The search looks among 11 crystals that contain zinc for one with a formation energy of -0.794 eV/atom, within 0.040 eV/atom. Each candidate is calculated in turn with PBEsol in Quantum ESPRESSO. The mean atomic mass of each candidate is already known. It is listed below.

```
candidate	mean atomic mass (u)
TiZn2Pt (Heusler)	93
Hf4ZnCdO10 (Amm2)	66
Zn2HgTe2Se (P3m1)	111
ZnPbS2 (R-3m)	84
LaTaZn2N4 (I-4m2)	63
Mg3Zn2CdTe6 (Cm)	90
NaLiZnS2 (I-4m2)	32
ZnPdO2 (R-3m)	51
Zn3Au (R-3m)	98
Zn3Hg3Te5S (P3m1)	122
Zn2Re2O7 (Fd-3m)	56
```

Among crystals that contain zinc, a higher mean atomic mass mostly goes with a higher formation energy, according to earlier results. The search made use of this. The first calculation, for NaLiZnS2, gives -1.038 eV/atom. This falls short of the target. ZnPdO2 is chosen next, since its mean atomic mass of 51 u is higher. The result is -0.775 eV/atom. This crystal is the one sought. The search needed two runs in total.